## Target minimum direct gap of RbF (rock salt): scan over pressure

This search looked for the pressure at which RbF (rock salt) had a minimum direct gap of 6.04 eV, within 0.02 eV. All runs used PBEsol in Quantum ESPRESSO. Runs were limited to 0, 1, 2 and 3 GPa, and the answer was sought among these settings only.

Starting at 0 GPa, the calculation returned 5.74 eV.

The first result, obtained at the end of the available range, was too low. Only one direction was left to search, and 2 GPa was tried next. It gave 6.04 eV.

The value fell within the tolerance around the target of 6.04 eV, which ended the search.